Find the pressure at which HfTi2SiO8 (Pmmm) has a lattice parameter b of 6.436 Å, within 0.004 Å. The runs use PBEsol in VASP. The search is restricted to 0, 2.5, 5 and 7.5 GPa, since no other settings can be run.

Start at 0 GPa: the result is 6.464 Å. Because pressure usually shortens the lattice parameters, a result that is too high calls for 2.5 GPa next. It gives 6.437 Å. The result meets the target 6.436 Å within the tolerance, so no further run is needed.